**Selecting one of the crystals that contain vanadium by its density**

Target: a density of 13.3 g/cm³, within 0.1 g/cm³. Candidates: 10 crystals that contain vanadium. Each is calculated with SevenNet-l3i5 in SevenNet 0.13.0, one at a time.

The candidates and their known mean atomic mass are listed here.

```
candidate    structure  mean atomic mass (u)
NbVO4           I4_1md                 34.64
VNi2Pd3Si3        Amm2                 63.54
V3WO8             Cmmm                 38.72
VSO5              Pnma                 23.29
TiVO4             Cmmm                 27.13
VMoN2           P4/mmm                 43.73
ScZrVMn           Pmmm                 60.52
VZn3        Cu3Au type                 61.77
ZrVC2           P4/mmm                 41.55
Ta4VN5            I4/m                 84.48
```

Earlier data on crystals that contain vanadium show a trend. A higher mean atomic mass mostly comes with a higher density.

The first candidate is VZn3. Its density comes out at 7.3 g/cm³. Too low. Next is Ta4VN5, whose mean atomic mass is higher at 84.48 u. The result is 13.3 g/cm³. This crystal matches the target. No further candidates are needed.